Locating the biaxial strain in the (0001) plane at which NbN (WC type) reaches a set volume per atom

The aim is to find the biaxial strain in the (0001) plane at which NbN (WC type) has a volume per atom of 10.61 Å³, to within 0.04 Å³. Calculations use RPBE in SIESTA. Runs are possible only at -4.5, -3, -1.5 and 0 %, so the answer is limited to these settings.

A first run at 0 % yields 11.13 Å³. The current result is too high, and stretching a crystal usually gives it more volume. The search accordingly continues with -3 % and obtains 10.59 Å³. This is within the tolerance, so the search stops here. By interpolation, the setting for exactly 10.61 Å³ lies near -2.89 %.